The question was at which biaxial strain in the (001) plane the band gap of Na7LiB4O10 (P1) reaches 3.65 eV, to within 0.01 eV. I've tried to answer it with PBE calculations in SIESTA. The calculations can only be run at -2, -1, 0, +1 and +2 %.

To begin with I did a run at 0 % and got 3.69 eV. Too high, then, though from one point there's no telling which way to go. I therefore did a second run at +2 %, which came out at 3.61 eV. Fitting a straight line to the last two runs points to about +1.0 %. The run at +1 %, as close to that as the settings allow, gave 3.65 eV. That falls within the tolerance, so no further runs were needed.